We ask at which isotropic strain the shortest interatomic distance of Au (fcc) reaches 2.88 Å, within 0.01 Å, and answer with LDA calculations in the unnamed code. We restrict the search to -2.5, -2, -1.5, -1, 0, +0.5, +1.5, +2, +2.5 and +3 %, since these are the only settings at which a run is possible.

We start with +2 % and obtain 2.92 Å. The last value is too high, and stretching the lattice lengthens the bonds. So we step to +1.5 %, where the calculation returns 2.90 Å. The direction is right and the step too short, so we continue to +0.5 % and obtain 2.88 Å. With this value inside the tolerance, the search is complete after three runs.